# Adjusting thickness of a film with (110) faces to reach a target electron affinity in MgTe (zinc blende)

The aim of this series is to determine at which thickness of a film with (110) faces the electron affinity of MgTe (zinc blende) reaches 3.713 eV, within 0.007 eV. Calculations with LDA in VASP 6.6.1 are used to answer this. The structures used here were relaxed beforehand with PBE. Only the settings 6.9, 11.5, 16.1 and 20.7 Å are open to calculation in the present work.

The initial run was made at 11.5 Å and produced 3.660 eV. The result lies below the target. Since one run alone does not indicate the direction of change, a further calculation was performed at 16.1 Å. It gave 3.717 eV. The search is therefore complete, having required two runs in total.